Calculations with PBE in VASP 6.6.1 are performed on one candidate at a time to find which of 15 crystals of space group Pmma has a volume per atom of 25.345 Å³, within 0.400 Å³. The following table gives the mean atomic mass of every candidate, which is known in advance.

\begin{tabular}{lr}
\hline
candidate & mean atomic mass (u) \\
\hline
ZrPtSi2 & 85.62 \\
ZrTiCu2 & 66.55 \\
Ni2Rh5Ir5B3 & 108.36 \\
Ni2PdSn2 & 92.25 \\
TeSeO6 & 37.82 \\
Fe2AuGe2 & 90.78 \\
Zn5Ni7B3 & 51.35 \\
NdAl3GaFe & 58.46 \\
MnCo2Ni & 57.87 \\
ZnPb & 136.29 \\
HfTiSiGe & 81.77 \\
MnFe2Ni3 & 57.12 \\
HfPtSi2 & 107.44 \\
CuPdSn2 & 101.85 \\
Zn5Ni7C3 & 51.59 \\
\hline
\end{tabular}

In earlier results for crystals of space group Pmma, crystals with a higher mean atomic mass were mostly found to have a larger volume per atom, and this was taken into account in choosing the next candidate.

Calculation of MnFe2Ni3 as the first candidate yields 11.398 Å³. The value is too low, and ZnPb, having a higher mean atomic mass of 136.29 u, is therefore examined. It gives 25.280 Å³. This crystal is therefore the one that was sought, and the search was concluded after two runs.